Screening crystals of space group P3m1 by their Young's modulus

Here we search 13 crystals of space group P3m1 for one with a Young's modulus of 32 GPa, accepting a deviation of 1 GPa. The calculations, made one candidate at a time, use PBE+D3(BJ) in Quantum ESPRESSO.

The table below lists the formation energy of each candidate, as known from earlier calculations.

| candidate | formation energy (eV/atom) |
|---|---|
| Sn2I3Br | -0.8708 |
| Be3CS | -0.1319 |
| SnSeS | -0.4411 |
| Mg2IBr3 | -1.6357 |
| Sb2Te2ICl | -0.4470 |
| AlGaSeS | -0.7066 |
| Zn2BrCl3 | -1.1424 |
| Bi2Te2ICl | -0.5704 |
| Mg2BrCl3 | -1.9380 |
| Ca2BrCl3 | -2.4886 |
| Pb2I3Br | -0.9866 |
| Al4SeS3 | -0.8526 |
| In4SeS3 | -0.5648 |

Within crystals of space group P3m1, earlier results show that the Young's modulus is mostly higher when the formation energy is higher. This observation guides the choice that follows.

1. To begin with, we calculate Be3CS and find a Young's modulus of 80 GPa.
2. Because this is too high, the next run is for Mg2BrCl3, a crystal with a lower formation energy (-1.9380 eV/atom). It yields 32 GPa.

This crystal therefore meets the target of 32 GPa, and the search is complete. It took two runs.